Finding a crystal with a target effective electron mass among crystals that contain germanium

Among 9 crystals that contain germanium, find one with an effective electron mass of 0.409 mₑ (tolerance 0.010 mₑ). Calculations: revTPSS in VASP 6.6.1, one candidate per run. Previous calculations provide the minimum direct gap for each candidate, listed below.

\begin{tabular}{lr}
\hline
candidate & minimum direct gap (eV) \\
\hline
SiGeSn2O8 (Imm2) & 1.667 \\
Si3GeO8 (C2/m) & 3.813 \\
HfGeO4 (R-3m) & 2.142 \\
HfGeO4 (P-42\_1m) & 2.477 \\
Zr2SiGeO8 (Imm2) & 2.332 \\
Ca2GeO4 (I4/mmm) & 3.829 \\
Ge3N4 (Fd-3m) & 1.923 \\
GeSnO4 (I4\_1/a) & 1.209 \\
SiGe3O8 (P2/m) & 2.027 \\
\hline
\end{tabular}

For crystals that contain germanium, previous calculations show minimum direct gap and effective electron mass mostly rising together: a larger minimum direct gap, a larger effective electron mass. The choice follows from that.

The first candidate is SiGeSn2O8, with an effective electron mass of 0.223 mₑ. Too low. A larger minimum direct gap should help, so the next candidate is Si3GeO8, with a minimum direct gap of 3.813 eV. It gives 0.413 mₑ. This crystal fits, so the search stops.